Picking a crystal with a set mean nearest-neighbour distance from crystals of space group Cm

Among 11 crystals of space group Cm, we look for one with a mean nearest-neighbour distance of 2.631 Å, within 0.030 Å, calculating each candidate separately with r2SCAN in VASP.

The candidates and their known values of the mean atomic mass are given below.

| candidate | mean atomic mass (u) |
|---|---|
| Cd6Se5S | 92 |
| Al2AsN | 36 |
| AlIn6Sb2As5 | 95 |
| Ta3Te5Se | 140 |
| Zn2CdHg3Te6 | 134 |
| Pb6Te2Se3S | 147 |
| Zn6Al3GaO12 | 33 |
| AlGaAsP | 51 |
| GaIn4BAs3P3 | 71 |
| Si4GeSn | 51 |
| Ga4B2Sb3N3 | 59 |

For crystals of space group Cm, earlier results suggest that the mean atomic mass and the mean nearest-neighbour distance tend to rise together. Candidates with a higher mean atomic mass are therefore expected to have a larger mean nearest-neighbour distance.

The search begins with Zn2CdHg3Te6. Its mean nearest-neighbour distance is 2.731 Å.

To bring the value down, the search moves to a lower mean atomic mass. With 95 u, AlIn6Sb2As5 is chosen, and it gives 2.626 Å.

The result is close enough to 2.631 Å, so this crystal is the one the search was looking for.